**The density of crystals of space group Pm and a search for a target value**

This search covers 13 crystals of space group Pm. The target density is 3.2 g/cm³, with a tolerance of 0.2 g/cm³. One candidate at a time is calculated with MACE-MPA-0, using MACE.

The following table gives one known value per candidate, the mean atomic mass.

```
candidate    mean atomic mass (u)
Si4GeSnC2                    41.0
Si5Sn                        43.2
AlCd2AgTe4                  108.8
MgHg3S4                      94.3
Ni3PdPt4Si8                  80.5
Mg4ZnCdAs4                   57.5
Cd2SeSO8                     38.7
La2LuAlO6                    57.6
Ni4CuAg7Sn4                  95.5
YScGaN3                      40.9
Be2Al3GaO8                   21.2
HfSiGeN4                     47.9
HfSi4GeN8                    34.0
```

Earlier results for crystals of space group Pm help here. In them, mean atomic mass and density mostly increase together. The choice of candidate follows from this.

YScGaN3 is the first candidate. It gives a density of 5.5 g/cm³. This is above the target. A lower mean atomic mass should help. Be2Al3GaO8 has a mean atomic mass of 21.2 u, and its result is 3.2 g/cm³. The value meets the target of 3.2 g/cm³. The search ends with this crystal.